At which pressure does the Fermi velocity of AuSbS2 (C2/m) reach 8.025 ×10⁵ m/s, within 0.006 ×10⁵ m/s? Calculations with optB88-vdW in VASP answer this. Before these calculations, the structures had been relaxed with PBE. A run can be set up at 0, 0.5, 1 and 1.5 GPa, but not at any other setting.

The first setting is 0.5 GPa, and it gives 7.946 ×10⁵ m/s.

That is too low. One run does not show which way to go, so a second run is made at 1.5 GPa. It gives 8.024 ×10⁵ m/s.

This is within the tolerance. The search is complete.